# Finding the strain along [001] under uniaxial stress that gives SrY2Si2 (P4mm) the wanted mean nearest-neighbour distance

At which strain along [001] under uniaxial stress does the mean nearest-neighbour distance of SrY2Si2 (P4mm) reach 2.8648 Å, within 0.0008 Å? We answer this with PBE calculations in GPAW 26.7.0. The workflow accepts only -2, -1, 0, +1 and +2 % as settings, so the answer has to come from this list.

Our first run uses −1 % and returns 2.8613 Å.

With the value too low, we turn to 0 %, because stretching a crystal usually moves its atoms apart. This run gives 2.8650 Å.

This meets the target of 2.8648 Å within the tolerance, which ends the search after two runs.

Exactly 2.8648 Å would come at about −0.05 %, by interpolation between the runs.